## A screen of crystals of space group Imm2 by minimum direct gap

Our aim was to find a candidate among 11 crystals of space group Imm2 with a minimum direct gap within 0.1 eV of 0.5 eV. The calculations were done one crystal at a time in VASP with PBE.

From earlier calculations we already know the mean nearest-neighbour distance for every candidate. These values are shown here:

```
candidate	mean nearest-neighbour distance (Å)
Ga4InP5	2.3993
AlGaInAs3	2.5235
Zn2CdO3	2.0362
Sc4AlIn2N7	2.2124
Zn5TeSe3S	2.4781
Zn2CdSe3	2.5139
ScTa2AlO8	1.9673
NaLaTi2O6	2.0333
SnSiO4	1.7045
Zn2CdS3	2.3893
Al3Ga2Sb4As	2.6418
```

For crystals of space group Imm2, a larger mean nearest-neighbour distance usually goes along with a smaller minimum direct gap, based on earlier results. This helped us choose the next candidate.

The first candidate is SnSiO4, and its minimum direct gap comes out as 2.6 eV.

The value is above the target, so we picked Ga4InP5, which has a larger mean nearest-neighbour distance (2.3993 Å). Its result is 1.2 eV.

The result is too high. Al3Ga2Sb4As, with a mean nearest-neighbour distance of 2.6418 Å, is a candidate with a larger mean nearest-neighbour distance, and it gives 0.5 eV.

This matches 0.5 eV within the tolerance, so the search is over.